## Looking among crystals of space group P-62m for a given elastic constant C44

Among 13 crystals of space group P-62m, I want the one whose elastic constant C44 comes to 35.49 GPa within 4.00 GPa. The elastic constant C44 is calculated with PET-OMat-S in UPET 0.3.1, candidate by candidate.

Earlier calculations give the following mean nearest-neighbour distance for the candidates:

```
candidate	mean nearest-neighbour distance (Å)
YGaPt	2.79
Ga2Ni6P	2.31
Ta6NiGe2	2.62
Zr3Ag4Ge2	2.72
Y3VO6	2.07
PdPtSi	2.45
Tl5AgSe3	2.96
ZrHfAl2Fe2	2.57
Hf6Ga2Mo	2.82
Ti3Co3SiGe2	2.45
ZrHfAl2Ni2	2.57
Li6CoAs2	2.65
SrLiP	2.90
```

Earlier results for crystals of space group P-62m show that those with a larger mean nearest-neighbour distance mostly have a lower elastic constant C44. I use this to choose the next candidate.

The first crystal I calculate is Ta6NiGe2, with an elastic constant C44 of 92.06 GPa.

Above target, so I go to Tl5AgSe3, with a larger mean nearest-neighbour distance of 2.96 Å, and get 0.57 GPa.

A straight line through the last two results puts the target at a mean nearest-neighbour distance of about 2.83 Å. Of the candidates left, Hf6Ga2Mo is nearest (2.82 Å), and it gives 66.43 GPa.

Drawing a straight line through the last two points, I expect the target near a mean nearest-neighbour distance of 2.89 Å. I take SrLiP (2.90 Å) and get 37.80 GPa.

It matches 35.49 GPa within the tolerance, so this is the crystal I wanted.